The task is to find the biaxial strain in the (100) plane that brings the mean nearest-neighbour distance of Mg2ZnCd2HgTe6 (C2) to 2.757 Å, within 0.001 Å. Each run is a calculation with r2SCAN in the unnamed plane-wave code. Only the settings -1, -0.5, 0, +0.5 and +1 % can be computed. Values between them are not available.

A first calculation at 0 % yields 2.750 Å. So far the result is too low. It is known that stretching a crystal usually moves its atoms apart. The search therefore moves to +1 %. The value there is 2.757 Å. The result is close enough to 2.757 Å. The search is complete after two runs.